The aim was to find the pressure that brings the Debye temperature of AlRh (CsCl type) to 501 K, within a tolerance of 1 K, on the basis of PET-OMAD-S calculations carried out in UPET. Runs can be carried out only at 0, 1.5, 3 and 6 GPa, with no intermediate settings.

We began at 0 GPa, which yields 488 K. With the first run placed at one end of the range of settings and its result too low, all remaining candidates lie on a single side. Among them, 1.5 GPa comes next, and it gives 494 K. From a straight line through the last two points, the target should lie at roughly 3.2 GPa. The run at 3 GPa, the nearest setting available, yields 501 K. This agrees with the target of 501 K within the tolerance, and the search therefore ends here.